### Following the maximum gap near the Fermi level of GeS (sheet) as the share of S replaced by Sb changes, up to the target value

We want the share of S replaced by Sb at which GeS (sheet) has a maximum gap near the Fermi level of 0.492 eV, give or take 0.080 eV. To find it we run r2SCAN calculations with VASP. What we have to work with is a fixed set of settings, namely 0, 6.25, 12.5 and 25 %.

Our opening run at 0 % yields 2.058 eV.

The first run lay at the limit of the available settings, and its value is too high. Of the settings left, 12.5 % is taken next. The result is 1.198 eV.

The linear estimate from the last two runs is about 22.8 %. We take 25 %, as close as we can get, which gives 0.442 eV.

So we have hit the target of 0.492 eV within the tolerance, and it took three runs in total.